At which biaxial strain in the (010) plane does NbVO4 (Cmmm) have a density of 5.419 g/cm³? A deviation of up to 0.010 g/cm³ is accepted. The search uses PBEsol calculations run in VASP. The set of accessible settings is limited to -1, 0, +1 and +2 %.

The first setting is +1 %. It yields 5.261 g/cm³. Status: the value is too low. Known relation: stretching a crystal usually lowers its density. Next setting: -1 %. Result: 5.424 g/cm³. The condition is fulfilled. No further runs are needed.